Searching among crystals of space group C2/m for a target density of states near the Fermi level

Among 8 crystals of space group C2/m, we look for a density of states near the Fermi level of 0.22 states/eV per atom, within 0.01 states/eV per atom. The density of states near the Fermi level of each candidate is calculated in turn, with MS2 in VASP. The structures used here had already been relaxed with another method, PBEsol.

Here are the candidates together with their known mean atomic mass.

\begin{tabular}{lr}
\hline
candidate & mean atomic mass (u) \\
\hline
CoCu5 & 62.78 \\
CrMoB8 & 23.44 \\
In4Au & 131.25 \\
Nb2W5 & 157.86 \\
AlRuSb2O6 & 46.76 \\
CoPd5 & 98.51 \\
Hf2Nb3C2N3 & 70.17 \\
CoNi5 & 58.73 \\
\hline
\end{tabular}

For crystals of space group C2/m, earlier results give a useful rule: the mean atomic mass and the density of states near the Fermi level mostly rise together, so a higher mean atomic mass points to a higher density of states near the Fermi level. We let this guide the search. The search starts at In4Au, and the density of states near the Fermi level we obtain is 0.39 states/eV per atom. Since we are above the target, we move to a lower mean atomic mass. The candidate is CoPd5 (98.51 u), and it gives 1.10 states/eV per atom. The result for CoPd5 moved away from the target, against the rule of thumb. So mean atomic mass is not all that counts, and we carry on with the search. To bring the result down, we pick a crystal with a lower mean atomic mass, namely CrMoB8 at 23.44 u. The calculation gives 0.11 states/eV per atom. A straight line through the last two results puts the target at a mean atomic mass of about 31.78 u. Of the candidates left, AlRuSb2O6 comes nearest, with 46.76 u, and it gives 0.22 states/eV per atom. That is within the tolerance, so this crystal is the one we wanted.